## The volume per atom of crystals of three elements and a search for a target value

Here the question is which of 10 crystals of three elements has a volume per atom of 18.169 Å³, within 0.600 Å³. To answer it, I calculate the volume per atom with PBEsol in VASP 6.6.1, one crystal at a time.

The table below gives the mean atomic mass of each candidate, which is known in advance.

| candidate | structure | mean atomic mass (u) |
|---|---|---|
| MgNi2P | Pnma | 43 |
| ZnBeSe2 | P-4m2 | 58 |
| HgPb2Te3 | Immm | 166 |
| Zr2Al4C5 | R-3m | 32 |
| LuAl3N4 | P3m1 | 39 |
| SrCuH3 | cubic perovskite | 31 |
| Y3Mg2Tl | P-3m1 | 87 |
| WMoSi4 | P4/nmm | 65 |
| AlInS3 | R-3c | 48 |
| ZnNi6Ge | P4/mmm | 61 |

Among crystals of three elements, a higher mean atomic mass mostly goes with a larger volume per atom, as earlier results show. This tells me which candidate to try. First I calculate Zr2Al4C5, which gives 11.900 Å³. Since the value is too low, I choose a crystal with a higher mean atomic mass, namely WMoSi4 at 65 u. Its result is 13.336 Å³. Too low, so the next candidate should have a higher mean atomic mass. I pick Y3Mg2Tl, with 87 u, which gives 26.171 Å³. If the results so far and the search rule are right, the wanted crystal has a mean atomic mass between 65 u and 87 u. I find no untried candidate in that range, so I end the search here. The closest I got was WMoSi4, at 13.336 Å³, against a target of 18.169 Å³.